# Setting biaxial strain in the (001) plane to reach a chosen elastic constant C44 in SnO2 (rutile)

This brief records a search for the biaxial strain in the (001) plane that brings the elastic constant C44 of SnO2 (rutile) to 83.6 GPa, to within 0.5 GPa, using PBEsol as implemented in Quantum ESPRESSO. Results can be obtained at 0, +0.75, +1.5 and +2.25 %. Intermediate or additional settings are not available.

The search begins at +2.25 %, which gives 80.5 GPa. An extreme setting was used for the first run, and the resulting value fell short of the target. The remaining settings all lie on one side of it. Of these, +1.5 % came next and gave 83.5 GPa. This lies within the tolerance, and the search ends here.